LiHgB2C2 (P-3m1): finding the pressure that gives the wanted volume per atom

This page records a search for the pressure that brings the volume per atom of LiHgB2C2 (P-3m1) to 9.569 Å³ (tolerance 0.040 Å³), using r2SCAN+D3(BJ)-ATM in the unnamed code. I have 0, 2, 4, 6 and 8 GPa to choose from when setting up runs, and nothing in between.

At 2 GPa the result is 10.143 Å³.

The result so far is too high. Since pressure lowers the volume per atom, I moved to 6 GPa, which gives 9.750 Å³.

A straight line through the last two runs reaches the target at about 7.8 GPa. The nearest setting available is 8 GPa, which gives 9.586 Å³.

That is close enough to 9.569 Å³, so I ended the search here.